Calculations with PBE in Quantum ESPRESSO are used to determine the biaxial strain in the (0001) plane at which the band gap of ScGa2InO6 (R3) equals 2.13 eV, within 0.02 eV. It is assumed that runs are possible at 0, +1, +2 and +3 % and at no other settings.

First, the calculation is carried out at 0 %. The result is 2.57 eV. The first run is made at an extreme setting and yields a value that is too high. The remaining settings all lie on one side of it, so +1 % is chosen next. The result is 2.45 eV. From a linear estimate based on the last two results, the target should be reached near +3.7 %. The run is therefore made at +3 %, the closest setting available, and 2.14 eV is obtained. Since this lies within the tolerance, no further run is needed.